Objective: find the biaxial strain in the (001) plane at which the strain normal to the plane of TiSiO4 (Cmmm) reaches 0.3 % within 0.1 %. Each run is an LDA calculation in SIESTA. Runs are available only at the following settings: -1, -0.5, +0.5 and +1 %.

At +0.5 %, the calculated value is -0.3 %.

The current result is too low. It is known that a crystal that is stretched in a plane usually gets thinner across it. Accordingly, -1 % is chosen next. Result: 0.6 %.

A straight line through the last two runs reaches the target at about -0.50 %. The nearest available setting is -0.5 %, which gives 0.3 %.

This value lies within the tolerance around the target of 0.3 %, so the search stops here.